**Target ionisation energy among single layers that contain bromine**

We screen 12 single layers that contain bromine for an ionisation energy of 6.61 eV, within 0.06 eV, calculating one candidate after another with PBE+D3(BJ) in GPAW 26.7.0.

Each candidate's band gap, as obtained in earlier calculations, is given in the table.

| candidate | band gap (eV) |
|---|---|
| ZnGeBr6 | 1.456 |
| NiBr2 | 0.811 |
| GaSBr | 1.410 |
| ScAgBr4 | 1.328 |
| TiBrN | 0.622 |
| InBr3 | 2.930 |
| SrPbI2Br2 | 2.823 |
| GaAgBr4 | 1.406 |
| MgCdBr2Cl2 | 3.627 |
| NbInP2Br2 | 0.426 |
| MgBr2 | 4.861 |
| Mg2BrCl3 | 5.618 |

For single layers that contain bromine, earlier results show band gaps and ionisation energies rising together in most cases, and the choice of candidates follows this.

First, GaAgBr4 is calculated: 6.02 eV. To raise the result, SrPbI2Br2 is chosen for its larger band gap of 2.823 eV. It gives 6.62 eV. The result meets the target of 6.61 eV within tolerance, and the search ends with this crystal after two runs.